**Adjustment of biaxial strain in the (11-20) plane to a target volume per atom in MgZn3O4 (P3m1)**

Calculations with rigid-ion Morse, carried out in LAMMPS 22 Jul 2025, are used to find the biaxial strain in the (11-20) plane at which MgZn3O4 (P3m1) has a volume per atom of 11.60 Å³, to within 0.02 Å³. At settings other than -2.4, -1.2, 0, +1.2 and +2.4 %, no runs could be done.

Starting at 0 %, one obtains 11.73 Å³. It is known that stretching a crystal usually gives it more volume. With the current value too high, the search therefore moves to -2.4 %, where the result is 11.54 Å³. A linear estimate from the last two results places the target near -1.6 %. The run is made at -1.2 %, the closest available setting, and yields 11.63 Å³. The search ends without a setting that satisfies the tolerance. The results for -2.4 % and -1.2 %, which are neighbours in the available range, enclose the target of 11.60 Å³. The closer one belongs to -1.2 % and equals 11.63 Å³. The linear estimate for the target is -1.6 %.